Problem: among 12 crystals of space group Pm, find one with a formation energy within 0.040 eV/atom of -0.341 eV/atom. Method: r2SCAN+D3(BJ), in VASP, calculating one candidate after another. The mean atomic mass is already known for every candidate, as listed below.

| candidate | mean atomic mass (u) |
|---|---|
| W3MoTe6Se2 | 130.9 |
| Ti4Te3SeS4 | 65.1 |
| ZrSnSe3S | 79.8 |
| In8Se7S | 94.0 |
| Sn4Te5S3 | 100.8 |
| W4Te7Se | 142.3 |
| Zr2TeSeS2 | 75.5 |
| Mo4TeSe3S4 | 73.0 |
| TaSnSe2S2 | 87.0 |
| VW3Te4S4 | 103.4 |
| WMoSe4 | 99.3 |
| TaNbMo2S8 | 60.2 |

For crystals of space group Pm, earlier results suggest that the formation energy tends to be higher when the mean atomic mass is higher. We let this guide the search.

We start with WMoSe4. The calculation gives -0.683 eV/atom. The value falls short, which points to a crystal with a higher mean atomic mass. For W3MoTe6Se2 (mean atomic mass 130.9 u) the calculation yields -0.245 eV/atom. Too high. We therefore choose VW3Te4S4, whose mean atomic mass is lower (103.4 u), and find -0.513 eV/atom. The last step is to compare the remaining candidates with the range the search now calls for. By the search rule and the results so far, a mean atomic mass between 103.4 u and 130.9 u is needed to reach -0.341 eV/atom. None of the untried candidates has one. With three runs made in total, the search ends, and the closest result belongs to W3MoTe6Se2, with -0.245 eV/atom.